At what biaxial strain in the (0001) plane does the density of InBSbN (P3m1) reach 6.357 g/cm³, within 0.020 g/cm³? This is determined by calculations with r2SCAN in VASP 6.6.1. Runs can be carried out at the following settings only: -1.2, 0, +1.2 and +2.4 %.

The search begins at +2.4 %, with a result of 5.989 g/cm³. As stretching a crystal usually lowers its density, and the present result is too low, the setting 0 % lies on the appropriate side. Its run gives 6.238 g/cm³.

From a straight line through the last two points, about -1.1 % is expected to meet the target. The nearest setting is -1.2 %, and it gives 6.366 g/cm³. The result lies within the tolerance of the target value, so the search is complete after three runs.